Screening crystals of two elements by their effective electron mass

The target is an effective electron mass of 0.663 mₑ, with a tolerance of 0.010 mₑ. There are 11 crystals of two elements to choose from. We calculate them one at a time, with LDA in ABINIT 10.8.3. For each candidate, the band gap has been calculated before. These values are collected below.

```
candidate     structure  band gap (eV)
InP         zinc blende          0.595
SiC7              P-43m          2.660
Rb2S       antifluorite          1.902
LiCl          rock salt          6.488
LiF           rock salt          9.751
BN             P6_3/mmc          3.444
BeO            wurtzite          8.043
BN                  R3m          3.982
BaF2           fluorite          6.712
AlN           rock salt          4.768
GaS               P-6m2          1.370
```

We can use earlier results for crystals of two elements. In these, a larger band gap usually comes with a larger effective electron mass. So the band gap helps us choose. The search starts at GaS. There the effective electron mass is 0.449 mₑ. The result is below what we want. We turn to BN (R3m), which has a larger band gap of 3.982 eV. Its calculation gives 0.494 mₑ. This falls short of the target. Next we look for a larger band gap. We take LiCl, whose band gap is 6.488 eV. It yields 0.419 mₑ. With LiCl, we got further from the target. The rule of thumb did not work here. Other things besides the band gap matter. The search goes on. Since the value is too low, we choose LiF, whose band gap is larger at 9.751 eV. The result is 0.977 mₑ. By a straight line through the last two points, the target lies near 7.915 eV in band gap. BeO (8.043 eV) is nearest and gives 0.664 mₑ. That is a match. The crystal meets the target of 0.663 mₑ, and the search ends after five runs.